### A target effective electron mass among crystals of space group Fm-3m

Among 14 crystals of space group Fm-3m, we look for one whose effective electron mass is 7.13 mₑ, to within 0.20 mₑ. Each candidate is calculated in turn with PBE, using the unnamed code.

The following table gives, for each candidate, the minimum direct gap obtained in earlier calculations.

| candidate | minimum direct gap (eV) |
|---|---|
| Mg2TaAlO6 | 1.600 |
| KScTi2O6 | 1.151 |
| SrSn2PbO6 | 1.056 |
| LaF3 | 4.909 |
| BaSrTi2O6 | 1.810 |
| Tl2SnCl6 | 2.453 |
| ZrHfPb2O6 | 2.364 |
| BiF3 | 4.114 |
| KLaSn2O6 | 1.123 |
| Ba2TiPbO6 | 1.367 |
| Rb2SnCl6 | 2.526 |
| KLaHf2O6 | 2.582 |
| KTi2BiO6 | 1.647 |
| ScTaPb2O6 | 2.604 |

Among crystals of space group Fm-3m, a larger minimum direct gap has mostly gone together with a larger effective electron mass in earlier results, and the search makes use of this. Starting with KTi2BiO6, we find an effective electron mass of 0.29 mₑ. This is too low, so the next candidate should have a larger minimum direct gap: LaF3, with a minimum direct gap of 4.909 eV. It gives 7.01 mₑ. This crystal is therefore the one we were looking for.